At what thickness of a film with (11-20) faces does CoPt (WC type) reach a density of states near the Fermi level of 1.577 states/eV per atom, within 0.010 states/eV per atom? I addressed this with a series of LDA calculations in VASP 6.6.1. All calculations start from structures that I relaxed previously with PBEsol. Calculations can be carried out only at the following settings: 5.4, 6.7, 8 and 9.4 Å.

I began at 8 Å and obtained 1.463 states/eV per atom.

With the result below the target and no direction yet known, I tried 6.7 Å next, which gave 1.489 states/eV per atom.

Since the change was in the right direction but too small, I pushed further, to 5.4 Å, and found 1.577 states/eV per atom.

With this value inside the tolerance, I stopped the search after three runs in total.